Which of 10 crystals of four elements has an estimated Vickers hardness of 3.2 GPa, within 0.1 GPa? The estimated Vickers hardness is calculated with MACE-MPA-0 in MACE 0.3.16, one candidate at a time. Here is the volume per atom for each candidate, taken from earlier calculations.

```
candidate,structure,volume per atom (Å³)
Al2In2Sb3As,Cmm2,31.11
In4BAsP4,Imm2,23.80
GaIn5As5P,P3m1,28.31
Si3GeSnC3,Pmm2,14.15
Al2Ga3SbP4,R3m,22.29
Al2Ga4Sb3P3,Cm,25.08
AlGaIn2As4,P-42m,26.58
Ga2In2SbP3,Amm2,25.79
Ga2B2Sb3As,Pm,22.35
AlGa5As5P,P3m1,23.21
```

For crystals of four elements, earlier data suggest the volume per atom and the estimated Vickers hardness mostly move in opposite directions: a larger volume per atom usually means a lower estimated Vickers hardness. This steers the search.

The search opens with GaIn5As5P, and the result is 3.4 GPa. Above target. Next is Al2In2Sb3As, chosen for its larger volume per atom (31.11 Å³), and it gives 3.2 GPa. This is the crystal we were looking for, found after two runs.